Search among crystals that contain indium for a crystal with a given maximum zone-centre phonon frequency without LO shift

Using the unnamed code with PBEsol, I determine which of 11 crystals that contain indium has a maximum zone-centre phonon frequency without LO shift of 414.8 cm⁻¹, to within 20.0 cm⁻¹, by calculating one candidate after another. Before starting, I collect the known mean nearest-neighbour distance of each candidate from earlier calculations in a table.

```
candidate,structure,mean nearest-neighbour distance (Å)
ZrInAgTe3,P2_1/m,2.89
AlIn3,P4/mmm,3.12
InSb,wurtzite,2.82
In6Pt,P4/mmm,2.90
GaInAsP,Pmc2_1,2.43
AlGa2In3P6,C2,2.42
Sc2InN3,C2/c,2.22
CuInS2,R3m,2.33
InAg2Sb,P-6m2,2.81
InB2SbP2,P3m1,2.15
In2AsP,R-3m,2.76
```

For crystals that contain indium, earlier results show the mean nearest-neighbour distance and the maximum zone-centre phonon frequency without LO shift mostly moving in opposite directions: a larger mean nearest-neighbour distance, a lower maximum zone-centre phonon frequency without LO shift. I choose the candidates with this in mind.

I start with Sc2InN3. Its maximum zone-centre phonon frequency without LO shift comes out as 602.1 cm⁻¹. The value is above the target. I move to GaInAsP, whose mean nearest-neighbour distance is larger (2.43 Å), and obtain 355.8 cm⁻¹. I estimate with a straight line through the last two results that the target lies at a mean nearest-neighbour distance of about 2.38 Å. The nearest remaining candidate, AlGa2In3P6 (2.42 Å), gives 409.6 cm⁻¹. This is the crystal sought. The search is complete.